**Matching a wanted gap between filled and empty levels within a set of nitrogen-doped crystals**

Among 10 nitrogen-doped crystals, a crystal with a gap between filled and empty levels of 0.47 eV, within 0.04 eV, is sought. The candidates are calculated individually with PBE in the unnamed plane-wave code.

Earlier calculations provide the change in volume per atom for every candidate, as given in the following table.

```
candidate  crystal structure                                                               defect  change in volume (%)
Mg2TiGeO6                 R3                                            N-doped, cell of 40 atoms                  0.81
Cu2O                   Pn-3m                                            N-doped, cell of 24 atoms                 -0.53
Li2GeO3               Cmc2_1                                            N-doped, cell of 36 atoms                  0.84
GaAlP2                   R3m                                            N-doped, cell of 28 atoms                 -4.50
Al2CS                    R3m  N-doped, −3.6% biaxial strain in the (0001) plane, cell of 28 atoms                 -0.75
RbNaH2O2                  Pm     N-doped, +1% biaxial strain in the (001) plane, cell of 36 atoms                 -0.01
Ag2O                   Pn-3m                                            N-doped, cell of 24 atoms                 -1.17
ScAlIn2O6              P-6m2                                            N-doped, cell of 30 atoms                  0.54
LaGd3O6                   Pm                                            N-doped, cell of 30 atoms                  0.51
ZrHf3O8                   P1                                            N-doped, cell of 24 atoms                  0.65
```

Previous calculations on nitrogen-doped crystals show that a larger gap between filled and empty levels is mostly found together with a larger change in volume per atom. The next candidate is chosen with this in mind.

The search starts with N-doped ScAlIn2O6, and the result is 1.37 eV. The last value being too high, N-doped Ag2O follows, with a smaller change in volume per atom of -1.17 %. It returns 0.00 eV. The straight line through the two most recent results reaches the target near a change in volume per atom of -0.58 %. N-doped Cu2O, with -0.53 %, is the closest candidate left. Its result is 0.00 eV. The last value being too low, N-doped LaGd3O6 follows, with a larger change in volume per atom of 0.51 %. It returns 0.49 eV. The search concludes with N-doped LaGd3O6, which gives 0.49 eV. In all, four runs were made.